To find the strain along [1-100] under uniaxial stress at which the band gap of LaGaO3 (R-3c) comes to 5.04 eV (within 0.01 eV), I did a series of B1WC calculations with VASP. These calculations start from structures that had already been relaxed with r2SCAN. Only 0, +1.2, +2.4 and +3.6 % are available as settings for these runs.

At 0 %, the first result was 5.21 eV. After the first result came back too high at an end of the range, the search could only go one way. +1.2 % was next in line and returned 5.13 eV. The last two runs, joined by a straight line, point to roughly +2.5 %. I used +2.4 %, the closest available, and it gave 5.04 eV. Since that falls inside the tolerance, no further runs were needed. In total it took three runs.